Our task is to find, among 9 crystals that contain cobalt, a crystal whose transverse speed of sound is 2.940 km/s, within 0.030 km/s. We use PET-OMat-S in UPET and calculate one candidate after another. Before we start, it helps to look at the volume per atom of each candidate. These values come from earlier calculations:

```
candidate             volume per atom (Å³)
Fe3Co4Ni2Sn3 (P-3m1)                13.462
CoIrSiGe (P2_1)                     13.303
Co4SiGe7 (C2)                       14.379
MnCoNi5Pt (Immm)                    11.766
Mg2Co3Ni3C2 (Pmmm)                  10.850
Ta4Co7Ni (C2/m)                     12.654
Ga2Co (P4/mmm)                      14.646
CoNiCu (Imm2)                       11.129
AlInCoNi (I4/mmm)                   13.736
```

Earlier results for crystals that contain cobalt show that those with a larger volume per atom mostly have a lower transverse speed of sound. We use this to guide our choice.

First we calculate Mg2Co3Ni3C2 and get a transverse speed of sound of 3.590 km/s. Too high. So we look for a larger volume per atom and choose Ta4Co7Ni, at 12.654 Å³. Its result is 2.945 km/s. That is the crystal we wanted. The search ends here.